For 12 crystals of three elements, the task is to find one whose maximum zone-centre phonon frequency without LO shift equals 330.15 cm⁻¹ within 20.00 cm⁻¹, by calculating the maximum zone-centre phonon frequency without LO shift of single candidates in MACE 0.3.16 with MACE-MPA-0+D3(BJ).

Values of mean nearest-neighbour distance from earlier calculations are given for all candidates in the following table.

| candidate | structure | mean nearest-neighbour distance (Å) |
|---|---|---|
| YAlN2 | P3m1 | 1.990 |
| AlInO3 | R3c | 1.937 |
| MgSnO3 | R32 | 2.047 |
| InSbSe3 | R3m | 2.771 |
| Al3SbAs2 | Pm | 2.477 |
| Mg2TeS | P3m1 | 2.532 |
| TaSbO5 | I4mm | 1.908 |
| SrCa3O4 | C2/m | 2.394 |
| SrCa2O3 | Immm | 2.331 |
| LuNiBi | half-Heusler | 2.739 |
| MgSn5O6 | P4mm | 2.175 |
| HfBrN | R-3m | 2.370 |

The choice of candidates is guided by earlier results for crystals of three elements, in which a larger mean nearest-neighbour distance mostly goes with a lower maximum zone-centre phonon frequency without LO shift.

MgSn5O6 was calculated first and yielded 620.78 cm⁻¹. Since the value was above the target, Mg2TeS was tried next, with a larger mean nearest-neighbour distance of 2.532 Å. The result was 337.46 cm⁻¹. The result lies within the tolerance, and the crystal is taken as the one that was looked for.